Finding the biaxial strain in the plane normal to [001] at which the pressure of HfO2 (fluorite) is 6 GPa, within 1 GPa, took several PBE calculations in the unnamed plane-wave code, which I describe below. Runs are possible only at -2.5, -1.5, +2.5 and +3 %, so that is the set of settings to choose from.

I started at -2.5 % and got 11 GPa. Since the value was too high and stretching a crystal lowers the pressure in it, the sensible next step was +2.5 %. It gave -9 GPa. Drawing a straight line through the last two results puts the target at roughly -1.25 %. The closest setting I could use was -1.5 %, and there the result was 6 GPa. Since this lies within the tolerance, the search was complete after three runs.